Adjusting the biaxial strain in the (100) plane to reach a target maximum atomic spin moment in Mn2CoCuSb2 (P-4m2)

Here it is shown how the biaxial strain in the (100) plane can be found at which the maximum atomic spin moment of Mn2CoCuSb2 (P-4m2) equals 3.739 μB to within 0.004 μB. Each run is a calculation with revPBE in SIESTA 5.4.2. The crystal structures used here had been relaxed beforehand with a different method, PBEsol. It should be kept in mind that runs are possible at -1.5, 0, +1.5 and +3 % and at no other settings.

A value of 3.671 μB is found in the first run, which is made at 0 %. Here the result lies too low. To find out which way to go, a second run is needed, and it is made at −1.5 %. A value of 3.654 μB is obtained. The last step went in the wrong direction, so the next run is made on the other side, at +1.5 %. It gives 3.705 μB. From the last two runs, a straight line gives about +3.5 % for the target. The closest available setting, +3 %, is chosen, and 3.737 μB is found. The target is therefore met within the tolerance, and the search ends here after four runs.